Target for this search: an effective electron mass of 0.50 mₑ, within 0.02 mₑ, among 13 crystals of four elements. The candidates are calculated one by one with PBEsol in GPAW 26.7.0. The candidates and their minimum direct gap, as obtained in earlier calculations, are as follows.

\begin{tabular}{lrr}
\hline
candidate & structure & minimum direct gap (eV) \\
\hline
ZnCd3SeS3 & P3m1 & 0.662 \\
K4BeAsP & R3m & 1.084 \\
Zn2Sn2AsP3 & C2 & 0.563 \\
BaHfBi2O6 & R32 & 0.548 \\
Sr6BiAsN2 & Fm-3m & 0.323 \\
MgZnSi2N4 & Pc & 4.009 \\
Al2AsPO8 & I-4 & 4.684 \\
Sr3ZrHf2O9 & P4/mmm & 3.711 \\
BaCaTi2O6 & Amm2 & 2.465 \\
Ba2SrSeO6 & Fm-3m & 2.659 \\
Na3LiZn2S4 & Imm2 & 1.572 \\
Sr2YInSe5 & Cmc2\_1 & 1.270 \\
LiIn2AuSe4 & I-4 & 0.307 \\
\hline
\end{tabular}

Among crystals of four elements, a larger minimum direct gap has in earlier results mostly gone with a larger effective electron mass, and the selection is made accordingly.

1. The first calculation, for Na3LiZn2S4, yielded 0.22 mₑ.
2. The result falls short of the target. The next candidate is therefore Sr3ZrHf2O9, whose minimum direct gap is larger at 3.711 eV. Its result was 0.51 mₑ.

The result matches the target of 0.50 mₑ, so this is the crystal that was looked for. The search took two runs.